For AlCoNi (P3m1), the biaxial strain in the (10-10) plane is sought at which the maximum atomic spin moment equals 1.113 μB within 0.020 μB. All runs use PBEsol in FLEUR MaX-R8.1. Of all possible settings, only -2.25, -1.5, -0.75 and 0 % are covered by calculations.

Starting at 0 % yields 1.143 μB. Too high a value at the very first setting, which lies at one end of the range, leaves settings on one side only. Of these, −0.75 % is tried next and gives 1.061 μB. The search ends without a match. The target of 1.113 μB falls between the results for −0.75 % and 0 %, two neighbouring settings, and neither is within the tolerance. 0 % is closer, with 1.143 μB, and a straight line between the results meets the target at about −0.27 %.